At what biaxial strain in the (10-10) plane is the density of CdS (wurtzite) equal to 4.762 g/cm³, within 0.008 g/cm³? vdW-DF-cx calculations in SIESTA give the answer. The search is limited to -1, 0, +1 and +2 %, as runs at other settings are not possible.

First run: -1 %, result 4.786 g/cm³.

0 % comes next, because stretching a crystal usually lowers its density and the value so far is too high. It gives 4.745 g/cm³.

No available setting reaches 4.762 g/cm³ within the tolerance. The results for -1 % and 0 %, which are neighbours, enclose it. Of these, 0 % is closer, giving 4.745 g/cm³. Drawing a straight line between them, the target is met near -0.4 %.